We want the mean nearest-neighbour distance of Ti2NbWO8 (Cm) to come to 1.901 Å, give or take 0.001 Å, and we look for the biaxial strain in the (001) plane that does this. Each run is an r2SCAN calculation in the unnamed plane-wave code. The available settings are -0.5, 0, +0.5 and +1 %, and no others can be used for a run.

The first run, at 0 %, gives 1.890 Å.

The value so far is too low. Since stretching a crystal usually moves its atoms apart, the next run uses +0.5 %, which gives 1.895 Å.

Fitting a straight line through the last two results gives about +1.10 %. The next run is at +1 %, as close as we can get, and it gives 1.901 Å.

Since this lies within the tolerance, we stop here.